At what biaxial strain in the (001) plane does the mean nearest-neighbour distance of Ta2NbN3 (Imm2) come to 2.077 Å, within 0.001 Å? This is settled by calculations with PBEsol in VASP 6.6.1. Calculations are available only at -1.2, 0, +1.2 and +2.4 %.

The search starts at 0 %, which gives 2.074 Å.
The value so far is too low. Since stretching a crystal usually moves its atoms apart, the next setting is +1.2 %, which gives 2.077 Å.
This lies within the tolerance, and the search ends after two runs.